Which of these 9 crystals of space group Fm-3m reaches a maximum zone-centre phonon frequency without LO shift of 2216 cm⁻¹ within 30 cm⁻¹? Running them in turn with r2SCAN in the unnamed code.

Mean nearest-neighbour distance of the candidates, from earlier calculations:

| candidate | mean nearest-neighbour distance (Å) |
|---|---|
| Cs2TeCl6 | 2.820 |
| Ag2SeBr6 | 2.771 |
| Ti3Sn | 2.856 |
| Ba2SbPO6 | 2.033 |
| YNbPb2O6 | 2.198 |
| PbF3 | 2.122 |
| Ca2MgTeO6 | 2.076 |
| Mg2TaAlO6 | 2.017 |
| Li2PtH6 | 1.793 |

Among crystals of space group Fm-3m, earlier results link a larger mean nearest-neighbour distance to a lower maximum zone-centre phonon frequency without LO shift in most cases. The choice follows this.

1. Began with Ba2SbPO6, which gives 695 cm⁻¹.
2. This is below the target, so a crystal with a smaller mean nearest-neighbour distance is next: Li2PtH6, with 1.793 Å. It gives 2214 cm⁻¹.

This is the one. We stop here.